The aim is to find, among 8 crystals of space group P4_2/nmc, one with a bulk modulus of 37 GPa within 1 GPa. Candidates are calculated one by one using rVV10 in the unnamed plane-wave code.

Each candidate's volume per atom has already been calculated. The values are summarised in the table below.

| candidate | volume per atom (Å³) |
|---|---|
| GeS2 | 22.74 |
| CdI2 | 40.96 |
| CuI2 | 32.66 |
| HgI2 | 41.01 |
| SiS2 | 21.23 |
| SnS2 | 26.30 |
| ZnI2 | 36.30 |
| MgI2 | 39.79 |

Earlier results for crystals of space group P4_2/nmc show that those with a larger volume per atom mostly have a lower bulk modulus, and this guides the choice of the next candidate.

The calculation for MgI2, the first candidate, yields a bulk modulus of 15 GPa. As the value falls short of the target, a crystal with a smaller volume per atom is chosen next. This is SiS2, at 21.23 Å³, and the result is 37 GPa. With 37 GPa, SiS2 is within tolerance of the target. In total, two runs were needed.